Picking one of the crystals of three elements by its formation energy

We want to find, among 12 crystals of three elements, one with a formation energy of −0.60 eV/atom, give or take 0.10 eV/atom. I calculate the formation energy with PBEsol in Quantum ESPRESSO 7.5 for one candidate after the other. We already have the mean nearest-neighbour distance of each candidate from earlier calculations. I have listed them here:

| candidate | structure | mean nearest-neighbour distance (Å) |
|---|---|---|
| Ga2SbN | R3m | 2.15 |
| TiNb4N5 | C2/m | 2.14 |
| NbGa10Mo | R-3 | 2.68 |
| HfTiO4 | Pmmn | 1.98 |
| WMoO6 | Cmm2 | 1.78 |
| Ag2SiO3 | Cmcm | 1.81 |
| Co3NiSi4 | R3 | 2.30 |
| Na2TeO3 | P321 | 2.07 |
| HfGeO4 | P-42_1m | 1.93 |
| TaAgO3 | Cmcm | 1.96 |
| Na2CdPb | F-43m | 3.18 |
| TaVN2 | P321 | 2.00 |

In earlier results for crystals of three elements, the ones with a larger mean nearest-neighbour distance were mostly also the ones with a higher formation energy, and that guided the order of the search. Starting with NbGa10Mo, the result was −0.15 eV/atom. Too high, so the search moved to a smaller mean nearest-neighbour distance. The next candidate, Co3NiSi4 with 2.30 Å, gave −0.66 eV/atom. Since that is close enough to −0.60 eV/atom, this crystal is the one the search was meant to find, and the search ends after two runs.